Goal: a minimum direct gap of 4.211 eV (tolerance 0.100 eV) among 12 crystals that contain scandium. Method: optB88-vdW in SIESTA 5.4.2, one candidate per run.

From earlier calculations I already have the mean nearest-neighbour distance for every candidate, as shown in the following table.

<table>
<tr><th>candidate</th><th>structure</th><th>mean nearest-neighbour distance (Å)</th></tr>
<tr><td>YSc2InN4</td><td>I4/mmm</td><td>2.3285</td></tr>
<tr><td>Sc4GeTe7</td><td>P-3m1</td><td>2.9068</td></tr>
<tr><td>YScAlN3</td><td>P3m1</td><td>2.2337</td></tr>
<tr><td>Sc4GaN5</td><td>I4/m</td><td>2.2280</td></tr>
<tr><td>ScZn2PN4</td><td>I-4</td><td>1.8323</td></tr>
<tr><td>ScBiTeSe2</td><td>R3m</td><td>2.8560</td></tr>
<tr><td>YScAl2O6</td><td>P-3m1</td><td>1.9427</td></tr>
<tr><td>ScTi2AgO6</td><td>I-42m</td><td>2.0460</td></tr>
<tr><td>Sc2InN3</td><td>P-3m1</td><td>2.2720</td></tr>
<tr><td>RbScO2</td><td>R-3m</td><td>2.3407</td></tr>
<tr><td>LiScO2</td><td>P6_3/mmc</td><td>1.8674</td></tr>
<tr><td>LiLu4ScS8</td><td>F-43m</td><td>2.5268</td></tr>
</table>

Among crystals that contain scandium, earlier results indicate that a larger mean nearest-neighbour distance usually comes with a smaller minimum direct gap. This tells me which candidate to try.

1. My first calculation was for ScBiTeSe2. It gave 1.167 eV.
2. The result is below the target. Next came YScAl2O6, with a smaller mean nearest-neighbour distance of 1.9427 Å, which gave 4.215 eV.

This is the crystal the search was meant to find, and no further candidates need checking.